A crystal with a longitudinal speed of sound of 3.88 km/s, to within 0.08 km/s, is to be found among 12 crystals with the spinel structure. Each candidate is calculated in turn with PBE in VASP 6.6.1.

The mean atomic mass of each candidate is already known and is listed below.

```json
[
  {"candidate": "Al2CdSe4", "mean atomic mass (u)": 68.89},
  {"candidate": "Ga2CdO4", "mean atomic mass (u)": 45.12},
  {"candidate": "Cr2CdSe4", "mean atomic mass (u)": 76.04},
  {"candidate": "MgIn2O4", "mean atomic mass (u)": 45.42},
  {"candidate": "Lu2ZnS4", "mean atomic mass (u)": 77.65},
  {"candidate": "ZnIn2O4", "mean atomic mass (u)": 51.29},
  {"candidate": "HgAl2Se4", "mean atomic mass (u)": 81.49},
  {"candidate": "Li2CdCl4", "mean atomic mass (u)": 38.30},
  {"candidate": "Cd2SnO4", "mean atomic mass (u)": 58.22},
  {"candidate": "CaLu2S4", "mean atomic mass (u)": 74.04},
  {"candidate": "In2CdO4", "mean atomic mass (u)": 58.01},
  {"candidate": "Y2CdSe4", "mean atomic mass (u)": 86.59}
]
```

Among crystals with the spinel structure, a higher mean atomic mass has mostly been found together with a lower longitudinal speed of sound in earlier results, and the selection was guided accordingly.

The first candidate is ZnIn2O4, and its longitudinal speed of sound comes out as 5.75 km/s. Since the value is too high, a candidate with a higher mean atomic mass is chosen. Y2CdSe4 (86.59 u) gives 3.93 km/s. The target 3.88 km/s is thereby met, so this crystal was taken as the one looked for.